A formation energy to order: picking from crystals of four elements

Which of 11 crystals of four elements has a formation energy of -1.885 eV/atom, within 0.100 eV/atom? To find out, the formation energy is calculated with PBE in VASP, one candidate at a time.

The following table lists the volume per atom of the candidates, known from earlier calculations.

```
candidate	structure	volume per atom (Å³)
Mg3ZnCoO5	Imm2	9.7
MgMnGa2As2	Pnma	18.4
Ca3Mn3SiGe2	P6_3/mmc	21.6
Ge6Te3Se2S	C2/m	24.4
Ni3CuSnP10	R3m	16.9
MgCo6Si3Ge3	P-6m2	12.5
Ca2ZrRuO6	C2/m	12.5
ZrHfNbN3	P3m1	11.5
In3SbPN	Imm2	25.3
Sc6AlGaN8	Pmm2	11.0
Ba2ZrSnO6	P4/mmm	14.9
```

Within crystals of four elements, earlier results link a larger volume per atom to a higher formation energy in most cases. That link steers the choice.

The first candidate is MgMnGa2As2, with a formation energy of -0.121 eV/atom. Since the result is too high, the search turns to Mg3ZnCoO5, whose volume per atom is smaller at 9.7 Å³. Its result is -2.010 eV/atom. A straight-line estimate from the last two runs calls for a volume per atom of around 10.3 Å³. Next comes Sc6AlGaN8, the nearest remaining candidate at 11.0 Å³, which gives -1.526 eV/atom. With a target of -1.885 eV/atom, the search comes up empty. Judging by the results and the rule that shaped the search, a suitable crystal would need a volume per atom between 9.7 Å³ and 11.0 Å³. Among the candidates not yet tried, none lies in that band. The nearest result remains that of Mg3ZnCoO5, at -2.010 eV/atom.